Goal: a band gap of 0.225 eV, with a tolerance of 0.050 eV. Candidates: 8 crystals of space group Cm. Method: LDA in GPAW 26.7.0, one crystal per run. All crystals were relaxed with rev-vdW-DF2 first.

Known in advance, the mean atomic mass of each candidate is listed below:

| candidate | mean atomic mass (u) |
|---|---|
| Ta2W2Te7S | 138 |
| MgGeO2 | 32 |
| WMoTe2Se2 | 115 |
| Hf2Se3S | 104 |
| ReMoTe4 | 132 |
| Ni2AsPSe6 | 70 |
| Mo3SnTe6Se2 | 111 |
| GaInS2 | 62 |

For crystals of space group Cm, a higher mean atomic mass has mostly come with a smaller band gap in earlier results, and the choice uses this. The first candidate is Ta2W2Te7S. Its band gap comes out as 0.000 eV. To bring the value up, the next candidate has a lower mean atomic mass: ReMoTe4 (132 u). It returns 0.000 eV. Too low. A crystal with a lower mean atomic mass comes next: Mo3SnTe6Se2, at 111 u. It gives 0.000 eV. Below target, so Hf2Se3S is chosen for its lower mean atomic mass of 104 u. It yields 0.317 eV. The search ends without a match. Judging by the results so far and the rule behind the search, the wanted crystal should have a mean atomic mass between 104 u and 111 u. None of the untried candidates falls in that range. The closest result was that of Hf2Se3S, at 0.317 eV.